## Screening crystals that contain lead by their density of states near the Fermi level

We want a crystal with a density of states near the Fermi level of 0.384 states/eV per atom, give or take 0.010 states/eV per atom, from a set of 15 crystals that contain lead. Each candidate gets its own LAK calculation in VASP. The crystal structures were relaxed beforehand with PBE.

The candidates and their known mean atomic mass are as follows.

| candidate | structure | mean atomic mass (u) |
|---|---|---|
| TaSnPbC | Pmm2 | 129.72 |
| SnPbBiP | R3m | 141.47 |
| HgPb2TeS2 | I4mm | 134.45 |
| SrTiRuPbO6 | P4mm | 53.98 |
| NbPb2BiO6 | P4/mmm | 81.23 |
| Hg2PbP2 | P-4m2 | 134.07 |
| Pd5SnPb | R3m | 122.57 |
| SrNb2PbO6 | P4/mmm | 57.66 |
| Li4CdPdPb2 | R3m | 82.62 |
| GePb2C | R3m | 124.76 |
| ZnPb3 | Fm-3m | 171.74 |
| CaFe2PbO6 | P4/mmm | 45.50 |
| TaSnPb2O6 | P4/mmm | 81.01 |
| TiPbN2 | R-3m | 70.77 |
| Zn2PbBi | Pm | 136.73 |

We can use a trend seen before in crystals that contain lead: a higher mean atomic mass mostly comes with a higher density of states near the Fermi level. It points to the next candidate. For HgPb2TeS2, the first candidate, the calculation gives 0.298 states/eV per atom. That is too low, so next is a crystal with a higher mean atomic mass. This is ZnPb3, at 171.74 u, and it gives 0.469 states/eV per atom. By a linear estimate, the target needs a mean atomic mass of about 153.20 u. Among the remaining crystals, SnPbBiP is closest at 141.47 u. Its result is 0.388 states/eV per atom. That fits the target of 0.384 states/eV per atom. The crystal is found after three runs.